We want to find, among 10 crystals that contain calcium, one with a band gap of 1.6 eV give or take 0.1 eV. Each candidate is calculated in turn using VASP with PBEsol. Here is the mean nearest-neighbour distance for each candidate, as found in earlier calculations.

| candidate | structure | mean nearest-neighbour distance (Å) |
|---|---|---|
| Ca3MgF8 | Pm-3m | 2.245 |
| CaZnAsI | Pmm2 | 2.648 |
| Ba3CaTa2O9 | P6_3/mmc | 2.154 |
| SrCaTi2O6 | R3 | 1.981 |
| CaTeO4 | I4_1/a | 1.940 |
| SrCa2Sb2 | P-3m1 | 3.163 |
| Ca2TeS | P4/mmm | 3.003 |
| CaScPbBiO6 | F-43m | 2.217 |
| CaGa2CdPd | P4/nmm | 2.678 |
| BaCaSn2O6 | I-42m | 2.174 |

Among crystals that contain calcium, a larger mean nearest-neighbour distance has mostly gone with a smaller band gap in earlier results, and the search uses this to choose candidates.

For Ca3MgF8, the first candidate, we get 6.4 eV.

Too high, so we pick a candidate with a larger mean nearest-neighbour distance. Ca2TeS has 3.003 Å and gives 1.6 eV.

That matches 1.6 eV within the tolerance, so this crystal is the one, found after two runs.